### Screening crystals that contain nitrogen by band gap

Which of 13 crystals that contain nitrogen has a band gap of 1.83 eV, within 0.07 eV? We calculate the band gap for one candidate at a time, with LDA in CP2K 2026.2.

From earlier calculations we already know the volume per atom for each candidate:

```json
[
  {"candidate": "AlGa2B3P3N3", "structure": "P-62m", "volume per atom (Å³)": 14.5},
  {"candidate": "HgSe3N", "structure": "C2/m", "volume per atom (Å³)": 20.4},
  {"candidate": "TiIN", "structure": "Pmmn", "volume per atom (Å³)": 20.0},
  {"candidate": "Al3InN4", "structure": "P3m1", "volume per atom (Å³)": 11.4},
  {"candidate": "CdSiN2", "structure": "P-6m2", "volume per atom (Å³)": 13.8},
  {"candidate": "GaN", "structure": "zinc blende", "volume per atom (Å³)": 11.2},
  {"candidate": "Ga4InN5", "structure": "Imm2", "volume per atom (Å³)": 11.9},
  {"candidate": "AlGaPN", "structure": "Pmm2", "volume per atom (Å³)": 14.8},
  {"candidate": "ZnSnN2", "structure": "R-3m", "volume per atom (Å³)": 10.9},
  {"candidate": "Al2In2As3N", "structure": "R3m", "volume per atom (Å³)": 21.6},
  {"candidate": "Sc3InN4", "structure": "Pm-3m", "volume per atom (Å³)": 11.3},
  {"candidate": "Ti4ZnPbN2", "structure": "P-6m2", "volume per atom (Å³)": 13.3},
  {"candidate": "CaCN2", "structure": "R-3m", "volume per atom (Å³)": 13.8}
]
```

For crystals that contain nitrogen, earlier results suggest that the band gap is mostly smaller when the volume per atom is larger. We let this guide the search. The first candidate is Ga4InN5, with a band gap of 1.08 eV. That is too low, so the next crystal should have a smaller volume per atom: GaN, with 11.2 Å³. It gives 1.82 eV. That is close enough to the target of 1.83 eV, so this crystal is the answer.